Among 13 crystals that contain beryllium, one with a band gap within 0.1 eV of 3.0 eV is sought. Calculations are performed with G0W0@r2SCAN in VASP for a single candidate at a time. The crystal structures used in these calculations had previously been relaxed with r2SCAN. Known values of the mean atomic mass are listed for each candidate in the table below.

```
candidate,mean atomic mass (u)
BeSnSb2 (I-42d),92.81
ZnBeSe2 (Pmn2_1),58.08
MgBeSe2 (P-4m2),47.81
BeGeAs2 (I-42d),57.87
BeCd3S4 (I-42m),59.31
BeCu2GeSe4 (I-4),65.58
BeCu2GeTe4 (I-4),89.89
BeSe (zinc blende),43.99
BeCu2GeTe3Se (P1),83.81
Mg3BeSe4 (P-43m),49.73
BeCu2GeTeSe3 (P1),71.66
MgBe3Se4 (P-43m),45.90
BeCu2GeTe2Se2 (C2),77.73
```

Earlier results for crystals that contain beryllium show that those with a higher mean atomic mass mostly have a smaller band gap. This guides the choice of candidates.

For BeCu2GeTe3Se, the first candidate, the band gap comes out as 0.5 eV. This is too low, so a crystal with a lower mean atomic mass is taken next. The choice is ZnBeSe2, with a mean atomic mass of 58.08 u, and it gives 3.6 eV. According to a linear estimate based on the last two results, the target corresponds to a mean atomic mass of about 63.06 u. BeCu2GeSe4, at 65.58 u, is the closest candidate remaining and gives 1.2 eV. The last two results, joined by a straight line, point to a mean atomic mass of about 59.95 u. Calculation for the nearest remaining candidate, BeCd3S4 with 59.31 u, returns 3.0 eV. It is thus the crystal that was sought, and the search ends here.